This section searches 11 crystals of three elements for a c-axis phonon-limited resistivity at 300 K of 8.04 μΩ cm within 2.00 μΩ cm, calculating one candidate at a time with PBEsol in the unnamed plane-wave code. The following table lists the candidates together with their Drude plasma energy, taken from earlier calculations.

```
candidate        Drude plasma energy (eV)
SrAgO2 (P4/mmm)                      4.53
ZrMoC2 (P-6m2)                       3.17
ZrVB2 (P4/mmm)                       5.83
TiWGe4 (P4/mmm)                      4.54
Ta2CuRu (P4mm)                       3.92
Sc2AsSe (R-3m)                       4.77
Hf2TiN3 (P-3m1)                      7.29
TaSiP (P4/nmm)                       2.67
InAuPd2 (P-3m1)                      5.94
W2SiB (P-6m2)                        4.80
ZrTiGe (P4/nmm)                      3.63
```

Within crystals of three elements, those with a higher Drude plasma energy have in earlier results mostly shown a lower c-axis phonon-limited resistivity at 300 K. The next candidate is chosen with this in mind. The first calculation, for W2SiB, yields a c-axis phonon-limited resistivity at 300 K of 27.27 μΩ cm. Being above the target, the result points to a crystal with a higher Drude plasma energy. For ZrVB2, with 5.83 eV, the calculation gives 9.67 μΩ cm. The crystal thus meets the target of 8.04 μΩ cm, and no further candidate is examined.